Searching among crystals that contain indium for a given minimum direct gap

Which of the 9 crystals that contain indium has a minimum direct gap of 0.155 eV, within 0.020 eV? We calculate the minimum direct gap of one candidate after another with LDA in FLEUR. The geometries were taken from an earlier relaxation with r2SCAN+D3(BJ), a method different from the one used here. The following list gives the known mean atomic mass for all candidates.

```
candidate  structure  mean atomic mass (u)
InTe             R3m                 121.2
InSe           P-6m2                  96.9
In2SeS         P-6m2                  85.2
InSe             R3m                  96.9
GaInSeS          R3m                  73.9
InTe        P6_3/mmc                 121.2
InS         P6_3/mmc                  73.4
InSbSe3          R3m                  94.7
ZnIn2S4          R3m                  60.5
```

Earlier results for crystals that contain indium show that those with a higher mean atomic mass mostly have a smaller minimum direct gap, and we use this to guide the choice of the next candidate.

1. For the first candidate, InSe (R3m), the calculation gives 0.177 eV.
2. The value is too high. A higher mean atomic mass should help, so we take InTe (R3m), whose mean atomic mass is 121.2 u, and obtain 0.157 eV.

This is the crystal we were looking for, so the search ends here after two runs.